The question is at which strain along [0001] under uniaxial stress the volume per atom of GaInAsN (P3m1) reaches 19.547 Å³, within 0.020 Å³. I answered it with PBE+D3(BJ) calculations in CP2K 2026.2. We can only run the calculations at 0, +1, +2 and +3 %.

At +3 %, the first run gives 19.649 Å³.

The value so far is too high. Since stretching a crystal usually gives it more volume, the next run was +1 %, which gave 19.429 Å³.

The last two runs give a linear estimate of about +2.1 %. The next run is at +2 %, the nearest setting, and gives 19.540 Å³.

This lies within the tolerance of the target, which ends the search.

All runs described above are listed below in the order they were made.

```
strain (%)  volume per atom (Å³)
3                         19.649
1                         19.429
2                         19.540
```